The question was which of 17 crystals of three elements has a minimum direct gap of 1.642 eV, within 0.200 eV. I calculated the minimum direct gap one candidate at a time with optB88-vdW in VASP. Relaxation of the structures was done earlier, with PBE.

The mean atomic mass was already known for every candidate, as listed below.

| candidate | mean atomic mass (u) |
|---|---|
| Al3GaO6 (R3) | 24.67 |
| ZrHfO4 (P-4m2) | 55.62 |
| Si2GeO6 (C2) | 24.98 |
| PbTiO3 (cubic perovskite) | 60.61 |
| NaAuBr3 (C2/m) | 91.93 |
| Na2WO4 (Cmcm) | 41.97 |
| Zr3HfO8 (Pmm2) | 48.35 |
| GeSn3O8 (Immm) | 46.40 |
| Ga2CdTe4 (I-4) | 108.89 |
| MgSnO3 (C2/m) | 38.20 |
| Ti3GeO8 (Cm) | 28.69 |
| KAu3S2 (C2/m) | 115.69 |
| InBO3 (R-3c) | 34.73 |
| AlGa2N3 (R3) | 34.74 |
| ZrSiO4 (P-4m2) | 30.55 |
| TaVO5 (Pm) | 44.56 |
| Ti2GeO6 (C222) | 29.37 |

Earlier results for crystals of three elements show that those with a higher mean atomic mass mostly have a smaller minimum direct gap, so I used that to guide the choice.

Starting with Zr3HfO8, I got a minimum direct gap of 4.249 eV. The value was above the target. Going to a higher mean atomic mass meant NaAuBr3, at 91.93 u, which gave 0.371 eV. To bring the value up, I chose PbTiO3, with a lower mean atomic mass of 60.61 u, and it gave 1.682 eV. That puts it within the tolerance, so I stopped the search with this crystal.